Which of 11 aluminium-doped crystals that contain germanium has a substitution energy of -0.37 eV, within 0.07 eV? To answer this, the substitution energy is calculated candidate by candidate at the PET-OMAD-S level using UPET 0.3.1. The candidates are listed below together with their change in volume per atom, as obtained in earlier calculations.

```
candidate  crystal structure                      defect  change in volume (%)
SiGe4C5                   Cm  Al-doped, cell of 30 atoms                 0.163
Si5Ge7Sn2                R3m  Al-doped, cell of 42 atoms                 0.374
Si4Ge                   R-3m  Al-doped, cell of 30 atoms                 0.692
Si7Ge3                   R3m  Al-doped, cell of 30 atoms                 0.999
WSiGe                     Cm  Al-doped, cell of 45 atoms                -0.082
Si3Ge3C2                P3m1  Al-doped, cell of 32 atoms                 0.453
GeSiC2                   R3m  Al-doped, cell of 28 atoms                 1.100
Si5Ge7                    R3  Al-doped, cell of 24 atoms                 1.032
Si3Ge4C                  R3m  Al-doped, cell of 32 atoms                 0.404
SiGe6Sn                 P3m1  Al-doped, cell of 32 atoms                -1.458
WGe2                  I4/mmm  Al-doped, cell of 27 atoms                -0.086
```

The choice of candidates is guided by the observation, from earlier results for aluminium-doped crystals that contain germanium, that a larger change in volume per atom tends to coincide with a higher substitution energy.

For the first candidate, Al-doped Si4Ge, the calculated substitution energy is 0.68 eV.

As this exceeds the target, a crystal with a smaller change in volume per atom is chosen next: Al-doped WGe2, with -0.086 %, which gives -0.39 eV.

This crystal thus satisfies the target, and the search ends after two runs in total.